To find the pressure that brings the mean nearest-neighbour distance of Ta2O5 (Pmm2) to 1.927 Å, within a tolerance of 0.002 Å, a sequence of PET-OMat-S calculations was run with UPET 0.3.1. Calculations are available only at 0, 5, 10 and 20 GPa, so the answer has to be drawn from these settings.

The first run, at 0 GPa, gives 1.948 Å. The result so far was too high, and since pressure usually brings the atoms closer together, the next run used 5 GPa, which gave 1.936 Å. A linear estimate based on the two latest runs gives roughly 8.7 GPa, and the calculation at the closest available setting, 10 GPa, returns 1.926 Å. Since this meets the target of 1.927 Å within the tolerance, the search ended here, having required three runs in all.